At which biaxial strain in the (0001) plane does the band gap of NaAuC2N2 (R-3) attain 1.487 eV, within a tolerance of 0.010 eV? This question is addressed by WC calculations in SIESTA 5.4.2. The crystal structures were relaxed beforehand with r2SCAN. Runs could be performed exclusively at -1, -0.5, 0, +0.5 and +1 %, and no intermediate settings were considered.

The first run, at +0.5 %, gives 1.457 eV. This value is too low, and since a single run does not indicate the direction of change, a second run is made at 0 %. It gives 1.402 eV. The straight line through the preceding two runs meets the target at roughly +0.77 %. At the nearest available setting, +1 %, the result is 1.513 eV. Results for the neighbouring settings +0.5 % and +1 % lie on either side of the target of 1.487 eV, and neither is within the tolerance. The best available setting is thus +1 %, which gives 1.513 eV. Interpolating linearly between the two results yields an estimate of about +0.77 %.